Calculations with PBE+D3(BJ) in VASP 6.6.1 are used to find at which biaxial strain in the (0001) plane the minimum direct gap of WS2 (P6_3/mmc) comes to 2.130 eV, within 0.010 eV. The available settings are -3, -2, -1 and 0 %. No other settings can be run.

First run: 0 %, giving 1.835 eV. The first run was at an end of the available range, and the result came out too low. This leaves settings on one side only. The next choice is −1 %, which gives 1.979 eV. From a straight line through the last two points, the target lies at about −2.0 %. The run at −2 % gives 2.135 eV. This value is within the tolerance of the target. The search took three runs in total.